This page tracks a search: what biaxial strain in the (001) plane brings the density of In3As2N (Imm2) to 5.97 g/cm³, to within 0.01 g/cm³? The calculations use PBEsol in Quantum ESPRESSO. We pick the answer from 0, +1, +2 and +3 %, because those are the only settings we can run.

Starting at 0 %, we obtain 6.08 g/cm³. So far the result is too high. We know that stretching a crystal usually lowers its density, so the next run uses +2 % and gives 6.00 g/cm³. The linear estimate from the last two runs points to about +2.8 %, so we run the nearest setting, +3 %, and get 5.97 g/cm³. This meets the target of 5.97 g/cm³ within the tolerance, which ends the search after three runs.